Sought is the biaxial strain in its plane that brings the band gap of Ge5Sn3Se4S4 (single layer) to 0.71 eV, to within 0.02 eV, as calculated with LDA in PySCF 2.15.1. The crystal structures were relaxed beforehand with another method, PBEsol. Runs can be done only at 0, +1, +2 and +3 %.

To begin, 0 % is tried, giving 0.58 eV.

Result of the first run: too low, at an extreme setting. That leaves the settings on one side only. Next: +1 %, which gives 0.71 eV. This is within the tolerance, so the search ends here.